Search for a specified transverse speed of sound among crystals of space group I4/m

The task is to identify which of 9 crystals of space group I4/m has a transverse speed of sound of 2.72 km/s, within 0.09 km/s. The transverse speed of sound is calculated for one candidate at a time with MACE-MPA-0 in MACE. Earlier calculations provide the mean nearest-neighbour distance for each candidate. These values are given in the following table.

\begin{tabular}{lr}
\hline
candidate & mean nearest-neighbour distance (Å) \\
\hline
YSc4N5 & 2.23 \\
Au4TeSe5 & 2.75 \\
Sr2TiRuS6 & 2.53 \\
NbNi4 & 2.52 \\
Sr2TiMoS6 & 2.54 \\
ZrTi4N5 & 2.10 \\
Zr4HfN5 & 2.27 \\
Zr5CN4 & 2.29 \\
Ni4Re & 2.51 \\
\hline
\end{tabular}

Within crystals of space group I4/m, earlier results show a lower transverse speed of sound for most of those with a larger mean nearest-neighbour distance. This serves as a guide in choosing among the candidates.

The initial candidate is NbNi4, which gives 3.07 km/s. The result lies above the target, so Sr2TiMoS6 is taken next because of its larger mean nearest-neighbour distance of 2.54 Å. It gives 2.62 km/s. Since the result falls short of the target, the next candidate should have a smaller mean nearest-neighbour distance. This is Sr2TiRuS6 (2.53 Å), which gives 2.70 km/s. After three runs, Sr2TiRuS6 is found to meet the target, with 2.70 km/s.